The mean nearest-neighbour distance of CsPbBr3 (cubic perovskite) should come to 3.201 Å (tolerance 0.005 Å). The pressure is varied, and each setting is calculated with PBE in ABINIT 10.8.3. The available settings are 0, 0.5, 1 and 2 GPa, and no others can be run.

First run at 0 GPa: 3.253 Å.

Current value too high. As pressure usually brings the atoms closer together, 1 GPa is the setting to try now. It gives 3.201 Å. This meets the target of 3.201 Å. Search ends.